The aim of this series of runs is to find the pressure at which the density of TaAlRu2 (Heusler) reaches 11.96 g/cm³, within 0.03 g/cm³. Each run is a PBE calculation in VASP. Runs can be carried out at 0, 5, 10 and 15 GPa and at no other settings.

At 0 GPa, the starting point, the calculation yields 11.52 g/cm³. The result up to here was too low. Given that pressure raises the density, the appropriate next setting was 5 GPa, and it gave 11.75 g/cm³.

A linear estimate from the last two runs places the target near 9.6 GPa, so the next run is made at the nearest available setting, 10 GPa. It yields 11.97 g/cm³. This meets the target of 11.96 g/cm³ within the tolerance, and the search stopped after three runs in total.